Using Quantum ESPRESSO with PBEsol, we search for the pressure at which SrO (CsCl type) reaches a density of 6.8 g/cm³, within 0.1 g/cm³. Calculations are available only at the following settings: 0, 5, 10, 15 and 20 GPa.

Our starting point is 10 GPa, which gives 6.4 g/cm³. The value so far is too low. Since pressure raises the density, the next setting should lie on the side this indicates, so we try 15 GPa. It gives 6.6 g/cm³.

A linear estimate from the last two runs puts the target at about 20.0 GPa. The nearest setting we can use is 20 GPa, and it gives 6.8 g/cm³. This lies close enough to the target, and we stop here.